Among 13 crystals of space group R-3m that contain selenium, we look for a density of states near the Fermi level of 0.872 states/eV per atom, to within 0.030 states/eV per atom, running PBEsol in SIESTA for one candidate after another. Each candidate's mean nearest-neighbour distance, known from earlier calculations, is shown in the table.

| candidate | mean nearest-neighbour distance (Å) |
|---|---|
| Cd2TeSe | 2.88 |
| CoPtSe2 | 2.34 |
| ZnNiSe2 | 2.50 |
| Cd4SnSe3S2 | 2.78 |
| Hg2TeSe | 2.89 |
| Cd2SeS | 2.74 |
| Zn2TeSe | 2.72 |
| HfSnSe4 | 2.78 |
| Mo4Se3 | 2.53 |
| HfTiSe4 | 2.59 |
| Sc2GeSe | 2.70 |
| CoPdSe2 | 2.35 |
| HgSnSe2 | 2.89 |

Among crystals of space group R-3m that contain selenium, earlier results show that a larger mean nearest-neighbour distance mostly goes with a lower density of states near the Fermi level, and the choice follows this.

Starting with HfSnSe4 gives 0.374 states/eV per atom.

Too low. Turning to a smaller mean nearest-neighbour distance, the next candidate is CoPdSe2 (2.35 Å), which gives 0.866 states/eV per atom.

This crystal is the one sought, matching 0.872 states/eV per atom. The search ends after two runs.